Searching among crystals of four elements for a target mean nearest-neighbour distance

This search goes through 11 crystals of four elements looking for a mean nearest-neighbour distance of 2.122 Å (tolerance 0.030 Å). Each candidate is calculated on its own, using r2SCAN in VASP 6.6.1.

The mean atomic mass of each candidate is already known:

```
candidate    structure  mean atomic mass (u)
GaHgSbS            R3m                   106
Si4Ge4SnPb3         Cm                    95
Zn2Ge2As3P          C2                    66
Y2NbTe2S         P-3m1                    93
Al6GaBP8            P1                    31
CoNi3Si3Ge          Pm                    49
GaInAsP         Pmn2_1                    73
Cs2MgPbBr6      P4/mmm                    98
Zr3Ge2PbC2        Cmm2                    81
La2LuAl3O9       P-3m1                    45
BaSrRu2O6         Imm2                    52
```

Among crystals of four elements, a higher mean atomic mass mostly goes with a larger mean nearest-neighbour distance in earlier results. We use that to guide the choice. Run 1 is Zr3Ge2PbC2, and the mean nearest-neighbour distance comes out as 2.280 Å. Too high, so we chose Zn2Ge2As3P, with a lower mean atomic mass of 66 u. It gives 2.386 Å. Not what the rule of thumb predicted: Zn2Ge2As3P is further off. Mean atomic mass isn't everything here. On to the next. Since the value exceeds the target, the next candidate is La2LuAl3O9, whose mean atomic mass is lower at 45 u. Its result is 2.019 Å. The linear estimate points to a mean atomic mass of about 51 u. Closest among the rest is BaSrRu2O6, with 52 u. Result: 2.118 Å. This is the crystal we were looking for, found after four runs.